The objective is to find, among 11 crystals that contain chlorine, a crystal whose formation energy is -1.6215 eV/atom within 0.0300 eV/atom. Each candidate is calculated separately with PET-OMAD-S in UPET.

The table below lists the mean nearest-neighbour distance of each candidate, as known from earlier calculations.

```
candidate           structure  mean nearest-neighbour distance (Å)
RbBa2PCl2               P-6m2                                 3.21
Ca6As3Br2Cl              P31m                                 2.84
Hf2Si2PCl                P4mm                                 2.60
KPbCl3       cubic perovskite                                 3.03
BaCl2                    Pnma                                 3.09
YH2Cl                  P6/mmm                                 2.30
Cs2Tl2BrCl5              I4mm                                 2.87
Cs2InAgCl6              Fm-3m                                 2.77
SrHCl                P6_3/mmc                                 2.60
Pt2NCl                  P-4m2                                 2.12
Cs2InCuCl6              P-3m1                                 2.74
```

Previous results for crystals that contain chlorine suggest that a larger mean nearest-neighbour distance is mostly accompanied by a lower formation energy. The next candidate is chosen on this basis.

1. A first calculation, for RbBa2PCl2, gives -1.6871 eV/atom.
2. With the result too low, a candidate with a smaller mean nearest-neighbour distance is selected, namely BaCl2 at 3.09 Å. It yields -2.6038 eV/atom.
3. The result for BaCl2 moved away from the target, contrary to the rule of thumb. This indicates that the mean nearest-neighbour distance is not the sole factor. The search continues. Since the result falls short of the target, the next candidate should have a smaller mean nearest-neighbour distance. This is Hf2Si2PCl (2.60 Å), which gives -0.9297 eV/atom.
4. A linear estimate from the last two results places the target near a mean nearest-neighbour distance of 2.80 Å. The closest remaining candidate is Cs2InAgCl6, at 2.77 Å. Its result is -1.4377 eV/atom.
5. From a straight line through the previous two results, the target should lie at a mean nearest-neighbour distance of about 2.83 Å. The nearest remaining crystal, Ca6As3Br2Cl at 2.84 Å, gives -1.6056 eV/atom.

The crystal sought has thus been found after five runs.